Finding the biaxial strain in the (001) plane that gives NbBi (I4_1md) a set density

At which biaxial strain in the (001) plane does the density of NbBi (I4_1md) come to 11.20 g/cm³? We accept results within 0.02 g/cm³. The calculations use LDA in SIESTA. The runs are limited to -1.6, -0.8, 0, +0.8 and +1.6 %.

At 0 %, the first run gives 11.23 g/cm³.

The result was too high, so the setting had to change. From physics, stretching a crystal usually lowers its density. This points to +0.8 %, which gave 11.15 g/cm³. The settings 0 % and +0.8 % are neighbours. The target of 11.20 g/cm³ lies between their results. Neither result is within the tolerance. The closest one is 0 %, with 11.23 g/cm³. A straight line between the two results reaches the target at about +0.30 %.